Identification of a crystal with a prescribed density among crystals that contain oxygen

Among 11 crystals that contain oxygen, a crystal with a density of 4.490 g/cm³ within 0.200 g/cm³ is sought. The candidates are calculated one after another with PET-OMAD-S in UPET. Known values of the mean atomic mass for the candidates are collected in the following table.

```
candidate   structure  mean atomic mass (u)
CrWO6            P4cc                 41.48
Nb2MoO8          Cmm2                 37.25
La4Ni3O8       I4/mmm                 57.31
W3SiO8           Immm                 58.97
HfTiO4             Pc                 48.39
Sc3AlO          Pm-3m                 35.57
Mg2GaIn3O8       R-3m                 42.20
Mg2HgO3        I4/mmm                 49.53
ScPO4        I4_1/amd                 23.32
Ba3In2O5F2     I4/mmm                 63.30
Y2ScAlO6        P-6m2                 34.57
```

In earlier results for crystals that contain oxygen, crystals with a higher mean atomic mass were mostly found to have a higher density, and this was taken into account in choosing the next candidate.

1. Calculation of Mg2GaIn3O8 as the first candidate yields 5.723 g/cm³.
2. The result lies above the target. Accordingly, Y2ScAlO6, whose mean atomic mass of 34.57 u is lower, is calculated next and gives 4.595 g/cm³.

This crystal meets the target within the tolerance and is thus the one being looked for.